Sought here is the biaxial strain in the (0001) plane that gives Ga4InN5 (R3m) a density of 6.34 g/cm³ within 0.03 g/cm³. The values come from LDA in VASP. Runs are possible only at -3, -1.5, 0, +1.5 and +3 %.

The search begins at 0 %, with a result of 6.49 g/cm³. So far the result is too high. Because stretching a crystal usually lowers its density, the search turns to +1.5 %. The run there gives 6.35 g/cm³. This falls within the tolerance, so the search for 6.34 g/cm³ ends with two runs.